The target is a density of 6.350 g/cm³ for LiAlAg2 (P4/mmm), within 0.006 g/cm³. The setting to vary is biaxial strain in the (001) plane. Each run uses PBE in VASP. The settings at which a calculation may be performed are restricted to 0, +0.5, +1 and +1.5 %.

The first result is 6.438 g/cm³. It comes from the run at +0.5 %.

So far the result was too high. It is known that stretching a crystal usually lowers its density. That pointed to +1.5 % as the next setting. The run gave 6.353 g/cm³. This is within the tolerance. The search ends here.